This search looks for the biaxial strain in the (0001) plane at which GeSb4Te7 (P-3m1) reaches a density of 6.287 g/cm³, within 0.010 g/cm³. I ran the calculations with rev-vdW-DF2 in VASP. Only the settings -2.4, -1.2, 0, +1.2 and +2.4 % are open to me for calculations.

The first run, at 0 %, gave 6.358 g/cm³. So far the result is too high. It is known that stretching a crystal usually lowers its density. On that basis I continued with +1.2 %, which gave 6.291 g/cm³. The result lies within the tolerance of the target, so no further runs are needed.